Locating a prescribed band gap among crystals of space group Pnc2

Which of 10 crystals of space group Pnc2 has a band gap of 2.42 eV, to within 0.20 eV? To answer this, candidates are calculated one after another with PBEsol, using Quantum ESPRESSO 7.5.

Earlier calculations provide the volume per atom for every candidate, as set out in the following table.

```
candidate  volume per atom (Å³)
HfSnO4                    12.04
SnSiO4                     9.79
TiWO4                     10.69
TiNbO4                    10.91
NbAlO4                    10.09
TiGeO4                     9.71
ZrHfO4                    12.21
ZrTiO4                    11.22
TiVO4                      9.84
CsAlSiO4                  16.53
```

Within crystals of space group Pnc2, earlier results suggest that the band gap is mostly larger where the volume per atom is larger. The candidates are chosen with this in mind.

1. The first candidate is HfSnO4, whose band gap comes out as 3.00 eV.
2. The result lies above the target. Accordingly, ZrTiO4 was selected, whose volume per atom of 11.22 Å³ is smaller. Its calculation yielded 3.15 eV.
3. Against expectation, the value for ZrTiO4 lies further from the target, so the volume per atom cannot account for everything. The search is continued nonetheless. As the value is too high, the search moved to a smaller volume per atom, taking NbAlO4 (10.09 Å³). The outcome was 3.12 eV.
4. As the value is too high, the search moved to a smaller volume per atom, taking TiGeO4 (9.71 Å³). The outcome was 2.47 eV.

This crystal is therefore the one sought, and the search is concluded after four runs.